The search is for a crystal among 10 crystals that contain aluminium whose band gap is 0.41 eV, within 0.10 eV. Candidates are calculated one at a time with G0W0@PBEsol in VASP 6.6.1. The crystal structures had been relaxed beforehand with PBE. The search can draw on the mean atomic mass of each candidate, already known and given in the table below.

```
candidate,structure,mean atomic mass (u)
AlBN2,P3m1,16.5
GaAlSb2,R3m,85.1
Al2In2AsP3,Fmm2,56.4
AlGa2As2P,Imm2,57.9
AlGa3O6,Cm,33.2
Al3GaP4,P-43m,34.3
AlN,zinc blende,20.5
Al2O3,C2/m,20.4
NbAlO4,Cmmm,30.6
Al4AsP3,P-4m2,34.5
```

The choice of candidates rests on earlier results for crystals that contain aluminium: in these, a higher mean atomic mass usually comes with a smaller band gap.

The search starts with Al2In2AsP3, which gives 1.80 eV. The result is too high. The next candidate therefore has a higher mean atomic mass: AlGa2As2P, at 57.9 u, which gives 1.89 eV. The result for AlGa2As2P moved away from the target, against the rule of thumb, so the mean atomic mass is not all that counts. The search goes on. Since the value is too high, GaAlSb2 is chosen next for its higher mean atomic mass of 85.1 u. It yields 0.48 eV. This crystal meets the target, and the search ends after three runs.